For AlP (zinc blende), we search for the share of Al replaced by Ga that brings the mean nearest-neighbour distance to 2.4036 Å within 0.0008 Å. Each run is a revPBE calculation in GPAW. Keep in mind that calculations can be run only at 0, 25, 50, 75 and 100 %, so the answer has to be one of these settings.

We start at 25 % and obtain 2.3997 Å. Since the result is too low and the direction is not yet known, a second run follows at 0 %, giving 2.3981 Å.

A straight line through the last two runs reaches the target at about 86 %. The nearest available setting is 75 %, which gives 2.4034 Å. Since this is within the tolerance, we stop here.